The question is at which pressure the mean nearest-neighbour distance of Cu2O (Pn-3m) reaches 1.836 Å, within 0.002 Å. I answered it with rigid-ion Morse calculations in LAMMPS 22 Jul 2025. We can only run at 0, 2.5, 5 and 7.5 GPa, which means the closest match among those is the best we can report.

Starting at 0 GPa, the result is 1.849 Å. As the value is too high and pressure usually brings the atoms closer together, the search shifts to 2.5 GPa. That run gave 1.836 Å. That sits within the tolerance of the target, so no further runs are needed. Total: two runs.